The task is to find the strain along [111] under uniaxial stress at which GaP (zinc blende) has a mean nearest-neighbour distance of 2.3868 Å, to within 0.0005 Å. I use PBE in VASP for the runs. Runs are possible at -1, 0, +1 and +2 %, and at no settings outside this list.

At 0 %, the first calculation yields 2.3832 Å. The value so far is too low. Since stretching a crystal usually moves its atoms apart, I moved to +2 %, which gave 2.3877 Å. The target is between what 0 % and +2 % gave, so I go to +1 % in between and get 2.3854 Å. This search found no setting within the tolerance. The target, 2.3868 Å, lies between the results of the neighbours +1 % and +2 %. I keep +2 % as the closest, with 2.3877 Å, and a linear estimate between the two gives about +1.6 %.